### Finding the biaxial strain in the (10-10) plane that gives Al2GaIn3N6 (P3m1) the wanted volume per atom

In this exercise, the biaxial strain in the (10-10) plane is varied until the volume per atom of Al2GaIn3N6 (P3m1) lies within 0.010 Å³ of 13.300 Å³. The volume per atom is calculated with r2SCAN in VASP 6.6.1. You may choose from 0, +0.5, +1 and +1.5 %, and no other settings are possible.

Starting at 0 %, the result is 13.135 Å³. So far the result is too low, and it is known that stretching a crystal usually gives it more volume. The search therefore continues with +1 % and obtains 13.294 Å³. That is close enough to 13.300 Å³: +1 % gives 13.294 Å³, and two runs were needed.